The goal is a surface energy of 2.61 J/m², within 0.03 J/m², for Co (fcc). The setting to adjust is the thickness of a film with (001) faces, and each run uses SevenNet-l3i5 in SevenNet 0.13.0. The settings that can be run are 5.2, 8.7, 12.1 and 15.6 Å, and nothing in between.

A first calculation at 8.7 Å yields 2.21 J/m². With the result below the target and only one run done, the direction is unclear. A run at 15.6 Å gives 2.05 J/m². The last step went the wrong way, so the next run is at 5.2 Å, on the other side. It gives 2.63 J/m². The target of 2.61 J/m² is now met within the tolerance, and the search is complete.